This section determines which biaxial strain in the (010) plane brings the Fermi velocity of CoNi2Pd (Pmm2) to 2.246 ×10⁵ m/s within 0.010 ×10⁵ m/s, using PBE in SIESTA 5.4.2. Before these calculations, all structures were relaxed with PBEsol. Calculations are available only at -2.4, -1.2, 0, +1.2 and +2.4 %.

At 0 %, the starting point, the value is 2.168 ×10⁵ m/s. This is too low, and a single run does not show which direction raises it, so a second run is made at -2.4 %. It gives 2.334 ×10⁵ m/s.

A straight line through the previous two results crosses the target at about -1.1 %. Taking the nearest available setting, -1.2 %, yields 2.249 ×10⁵ m/s. This lies within the tolerance, and the search ends after three runs.